Finding the share of Se replaced by S at which PtTeSe (single layer) reaches a target band gap

Calculations with PBEsol in SIESTA 5.4.2 were used to determine the share of Se replaced by S at which PtTeSe (single layer) attains a band gap of 0.858 eV, within 0.010 eV. Only the settings 0, 25, 50, 75 and 100 % are accessible in the present set of runs.

At 100 %, the initial calculation yields 0.710 eV. 50 % was tried next, because the first run, made at the end of the range of settings, gave a value that was too low and left candidates on one side only. It gave 0.808 eV. A straight line through the last two runs reaches the target at about 24 %. The nearest available setting, 25 %, gives 0.859 eV. Since this result is within the tolerance, no further runs were needed. In total, the search took three runs.